# Finding the pressure that gives HfVO4 (Cmmm) a chosen volume per atom

At which pressure does the volume per atom of HfVO4 (Cmmm) reach 10.851 Å³, to within 0.020 Å³? Calculations with PBEsol in VASP are used to find out. Only the settings 0, 2, 4 and 8 GPa are available for calculation.

Starting at 8 GPa, we obtain 10.691 Å³. So far the result is too low. Given that pressure lowers the volume per atom, the setting on the side indicated is 4 GPa, and it yields 10.857 Å³. This is within the tolerance of the target, and the search is complete.